# Finding the biaxial strain in the (001) plane at which CoSi2 (fluorite) reaches a target in-plane stress

This search varies the biaxial strain in the (001) plane for CoSi2 (fluorite) until its in-plane stress comes within 0.200 GPa of 2.479 GPa. Each run uses SevenNet-0 in SevenNet 0.13.0. Runs are possible only at -3, -1.5, +1.5 and +3 %.

The first try uses -3 % and yields -1.103 GPa. The current result is too low. It is known that more stretching needs more tensile stress. This points to -1.5 %, which gives -0.480 GPa. The result moves closer but still misses the target. A run further on, at +1.5 %, gives 0.616 GPa. The last step went the right way but not far enough, so the next run goes on to +3 %. It gives 2.356 GPa. That is within the tolerance. The search ends after four runs.

The table below lists all runs in the order in which they were made.

| strain (%) | in-plane stress (GPa) |
|---|---|
| -3 | -1.103 |
| -1.5 | -0.480 |
| 1.5 | 0.616 |
| 3 | 2.356 |